Calculations with PBE in Quantum ESPRESSO are used to determine the biaxial strain in the (0001) plane at which AlInO3 (R3c) attains a minimum direct gap of 1.78 eV, to within 0.03 eV. The search is confined to the settings 0, +1.5, +3 and +4.5 %, since these are the only ones at which a run can be made.

At 0 %, the starting point, the result is 2.29 eV.

The search began at an end of the available settings, where the result proved too high. With every remaining option on the opposite side, the natural next step was +1.5 %, and it produced 2.14 eV.

Drawing a straight line through the last two points, one expects the target near +5.1 %. The run at +4.5 %, the nearest setting to this, yields 1.76 eV.

This lies within the tolerance, and the search ends here.